Question: at which biaxial strain in the (001) plane does the band gap of Al2GaN3 (Cm) reach 3.027 eV, within 0.009 eV? Calculations with PBE in Quantum ESPRESSO are used to answer it. For this search, runs are limited to -1, -0.5, 0, +0.5 and +1 %.

Starting point: +0.5 %, with a result of 3.117 eV. The value is too high. With a single run the direction is unknown, so a second run follows at +1 %, giving 3.030 eV. The result matches 3.027 eV within the tolerance. The search ends here.